**Setting the volume per atom of BiFeO3 (R3c) by varying the biaxial strain in the (10-10) plane**

Using LDA in the unnamed plane-wave code, we search for the biaxial strain in the (10-10) plane at which the volume per atom of BiFeO3 (R3c) equals 11.121 Å³, give or take 0.020 Å³. Since calculations could be done at -1, 0, +1 and +2 % only, the question must be answered among these values.

Starting at 0 %, we find 10.910 Å³.

The value so far is too low. Since stretching a crystal usually gives it more volume, the next setting to try is +2 %, which gives 11.134 Å³. The result is therefore acceptable and no further runs are needed.